Picking a candidate from single layers by electron affinity

We are looking among 9 single layers for one with an electron affinity of 4.28 eV, give or take 0.05 eV. Candidates are calculated one by one with HSE03 in VASP. The geometries were taken as relaxed with PBE+D3(BJ), a different method from the one used for these results.

We already have the band gap of every candidate from earlier calculations. The table sums it up.

| candidate | band gap (eV) |
|---|---|
| PbI2 | 3.1 |
| InSe | 2.3 |
| GaInSeS | 2.1 |
| InTe | 2.1 |
| InS | 2.6 |
| Bi3SbTe6 | 1.2 |
| SnS2 | 2.2 |
| TiS2 | 0.4 |
| Bi2Te3 | 1.4 |

Within single layers, the electron affinity is mostly smaller when the band gap is larger, based on earlier results. We lean on that here. First up is InS, with an electron affinity of 4.21 eV. The result is below target, so a smaller band gap is called for. InSe has 2.3 eV and comes out at 4.10 eV. InSe moved us further from the target, contrary to the rule of thumb. So band gap alone does not decide it, and we continue. We fell short, so the next pick has a smaller band gap. That is GaInSeS, with 2.1 eV, giving 4.21 eV. Below target, so on to Bi3SbTe6, where the band gap is smaller (1.2 eV). It gives 4.30 eV. So this is the one, and the search ends here.